This search looked among 10 crystals that contain zirconium for one with an effective electron mass of 0.25 mₑ, within 0.02 mₑ. Candidates were calculated one after another using PBE in the unnamed plane-wave code.

For each candidate, the minimum direct gap from earlier calculations is given here.

| candidate | minimum direct gap (eV) |
|---|---|
| ZrSnPb2O6 (I4mm) | 2.685 |
| BaSrZrHfO6 (P2/m) | 3.555 |
| Ba4Zr5SnO15 (Cmmm) | 3.129 |
| CaZr2SnS6 (P4/mmm) | 0.678 |
| ZrHfSn2O8 (Pmmm) | 1.785 |
| Ca2ZrHfO6 (P4/mmm) | 3.740 |
| Zr2HfSiO8 (Amm2) | 3.631 |
| Zr3Si3N8 (Imm2) | 1.312 |
| Zr2GeO6 (C2) | 4.632 |
| Ba4SrZr5O15 (Cmmm) | 3.330 |

For crystals that contain zirconium, earlier results indicated that the effective electron mass is mostly larger where the minimum direct gap is larger. This was used to pick candidates.

The search started from Zr2GeO6, which gave 0.70 mₑ. Being too high, this pointed to a crystal with a smaller minimum direct gap. The choice was ZrHfSn2O8, with 1.785 eV, and it gave 0.30 mₑ. A linear estimate from the last two results placed the target near a minimum direct gap of 1.429 eV. The closest remaining candidate was Zr3Si3N8, at 1.312 eV, which gave 0.52 mₑ. Contrary to the rule of thumb, Zr3Si3N8 took the value further from the target. The minimum direct gap alone did not decide the outcome, and the search went on. To bring the value down, a smaller minimum direct gap was needed. CaZr2SnS6, with a minimum direct gap of 0.678 eV, came next and gave 0.25 mₑ. The value was within the tolerance, so this crystal was taken as the result of the search.